Among 8 crystals of space group Cm, we look for a minimum direct gap of 0.6 eV within 0.1 eV, calculating one candidate after another with LDA in GPAW 26.7.0. The crystal structures had been relaxed with PBE before these calculations.

The table below lists the mean atomic mass of each candidate, which is already known:

| candidate | mean atomic mass (u) |
|---|---|
| YAl2N3 | 30.8 |
| ZnGeSn2O4 | 54.9 |
| HfSi2GeO8 | 36.3 |
| Mg2CdO3 | 34.8 |
| Sc2AlGa3N6 | 34.2 |
| Ga2InP3 | 57.9 |
| Al5InP6 | 36.3 |
| Ga3InO6 | 42.0 |

Earlier results for crystals of space group Cm show that those with a higher mean atomic mass mostly have a smaller minimum direct gap. This guides the choice of candidates.

First, HfSi2GeO8: the result is 3.6 eV. The result exceeds the target. We move to a higher mean atomic mass and take ZnGeSn2O4 (54.9 u), which yields 1.7 eV. To bring the value down, the next candidate has a higher mean atomic mass. This is Ga2InP3 at 57.9 u, giving 0.6 eV. Ga2InP3 meets the target with 0.6 eV, after three runs.